This section determines the biaxial strain in the (001) plane at which the strain normal to the plane of SiGe (zinc blende) reaches 0.498 %, within 0.100 %, using optB88-vdW calculations in CP2K. Calculations are available only at the settings -1.6, -0.8, +0.8 and +1.6 %.

The first run, at +0.8 %, gives −0.533 %.

Physical reasoning fixes the next step. The present value is too low, and a crystal that is stretched in a plane usually gets thinner across it, so the search continues with −0.8 %, giving 0.532 %. This satisfies the tolerance, which concludes the search.